Finding the biaxial strain in the (110) plane that gives LaAlO3 (cubic perovskite) a target strain normal to the plane

For LaAlO3 (cubic perovskite), the biaxial strain in the (110) plane giving a strain normal to the plane of 0.8 % within 0.2 % is sought through PBEsol calculations in VASP. The accessible settings are limited to -3, -1.5, +1.5 and +3 %.

We start at +3 % and obtain -1.5 %.

Because a crystal that is stretched in a plane usually gets thinner across it, a result that is too low points to -1.5 % as the next setting. This run gives 0.8 %. Since this matches the target of 0.8 % within the tolerance, no further runs are needed.